**Which biaxial strain in the (001) plane gives Cd4SeS3 (Pmm2) the wanted mean nearest-neighbour distance**

To find the biaxial strain in the (001) plane that gives Cd4SeS3 (Pmm2) a mean nearest-neighbour distance of 2.535 Å within 0.001 Å, I ran PBEsol calculations in VASP 6.6.1. The available settings for runs are -0.8, 0, +0.8 and +1.6 %, and no others.

The first setting is 0 %. The result is 2.539 Å. The value so far is too high. Since stretching a crystal usually moves its atoms apart, the next run was -0.8 %, which gave 2.535 Å. That is within the tolerance of the target, so the search ends here.